Which biaxial strain in the (110) plane gives BaO2 (I4/mmm) the wanted in-plane stress

To find the biaxial strain in the (110) plane at which the in-plane stress of BaO2 (I4/mmm) is 1.36 GPa, within 0.30 GPa, I ran a series of calculations with vdW-DF-cx in SIESTA. I should add that I can only run the calculations at -2, -1, +1 and +2 % and at nothing in between.

The first setting was -1 %, with a result of -1.76 GPa. The value so far was too low, and since more stretching needs more tensile stress, the next setting had to lie on the side that corrects this. I chose +1 %, which gave 1.52 GPa. Since this lies within the tolerance, the search was complete after two runs. An interpolation between the runs puts exactly 1.36 GPa at around +0.90 %.